At which pressure does the volume per atom of Sb4Te3Se3 (C2/m) come to 27.536 Å³, within 0.200 Å³? This is found out here by a series of calculations with PBE+D3(BJ), carried out in VASP. Calculations can be run only at the following settings: 0, 1.5, 3 and 6 GPa.

To begin with, a calculation is made at 0 GPa. It gives 29.255 Å³. The result obtained so far is too high. This can be corrected by using the fact that pressure lowers the volume per atom. On that basis 1.5 GPa is chosen, giving 28.248 Å³.

From the last two runs, a straight line gives about 2.6 GPa for the target. The closest available setting, 3 GPa, is chosen, and 27.462 Å³ is found. The result is close enough to the target, 27.536 Å³, and no further runs are needed. In total, three runs were made.